The biaxial strain in its plane is sought at which the band gap of GaIn5Se6 (single layer) reaches 2.255 eV, within 0.030 eV. This is answered by calculations with GLLB-SC in GPAW. The crystal structures were relaxed beforehand with r2SCAN. This is a different method. The runs are limited to -1.5, -0.75, 0, +0.75 and +1.5 %.

The first run is made at −1.5 %. It gives 2.925 eV. Too high a value was returned by the first run. That run had been made at an extreme setting. For this reason the remaining candidates all lie on one side, and 0 % is taken next. The result is 2.578 eV.

A straight line through the last two runs reaches the target at about +1.40 %. The nearest available setting is +1.5 %. It gives 2.241 eV. The target of 2.255 eV is therefore reached within the tolerance. The search stops here.